To find the biaxial strain in the (001) plane at which the mean nearest-neighbour distance of PtS (P4_2/mmc) comes to 2.3142 Å (within 0.0009 Å), I did a series of r2SCAN calculations with VASP 6.6.1. Only -4.5, -3, -1.5 and 0 % are available as settings for these runs.

At 0 %, the first result was 2.3217 Å. With the current value too high, and given that stretching a crystal usually moves its atoms apart, the sensible next step was -1.5 %. It produced 2.3144 Å. With that, the target of 2.3142 Å is met within the tolerance, and the search is done.